**The share of S replaced by Te that gives ZrHf3Se3S5 (Cm) a chosen lattice parameter b**

At what share of S replaced by Te does the lattice parameter b of ZrHf3Se3S5 (Cm) come to 3.8444 Å, within a tolerance of 0.0100 Å? Calculations with r2SCAN+D3(BJ) in the unnamed plane-wave code are used to find out. Calculations for this entry are available only at 0, 20, 60, 80 and 100 %.

The first run, at 0 %, gives 3.6829 Å. The opening run sat at the end of the available range and fell short of the target. Only one direction is left to try, so 60 % follows, with a result of 3.8069 Å.

A linear estimate from the last two results puts the target near 78 %, so the next run is at 80 %, the closest setting available, and gives 3.8459 Å. This result lies within the tolerance, and the search ends.